# Search among crystals that contain arsenic for a set Debye temperature

Among 12 crystals that contain arsenic, one with a Debye temperature of 381.58 K (tolerance 9.00 K) is sought. The Debye temperature is calculated candidate by candidate using PBE in CP2K 2026.2.

The candidates are listed below with their mean atomic mass, which is already known.

| candidate | mean atomic mass (u) |
|---|---|
| GaIn2AsP2 (Imm2) | 72.71 |
| AlAs (wurtzite) | 50.95 |
| ScAs (rock salt) | 59.94 |
| In4Sb2AsP (P3m1) | 101.09 |
| Al2AsP (R-3m) | 39.96 |
| Al3SbAs2 (Imm2) | 58.76 |
| RuAs2 (Pnnm) | 83.64 |
| InAs (rock salt) | 94.87 |
| Al3SbAs2 (P3m1) | 58.76 |
| Zn2Ge2AsP3 (C2) | 55.48 |
| Al3In2SbAs4 (Cm) | 73.20 |
| Y4As2Se3 (P-6m2) | 82.49 |

Earlier results for crystals that contain arsenic show that those with a higher mean atomic mass mostly have a lower Debye temperature, which guides the choice of candidate.

Al2AsP is tried first and gives 466.07 K. This is too high, so a crystal with a higher mean atomic mass is tried next: Al3SbAs2 (Imm2), whose mean atomic mass is 58.76 u. It gives 347.01 K. A straight line through the last two results puts the target at a mean atomic mass of about 53.30 u. Of the candidates left, Zn2Ge2AsP3 comes nearest (55.48 u), and it gives 380.38 K. That matches the target of 381.58 K, and the search stops after three runs.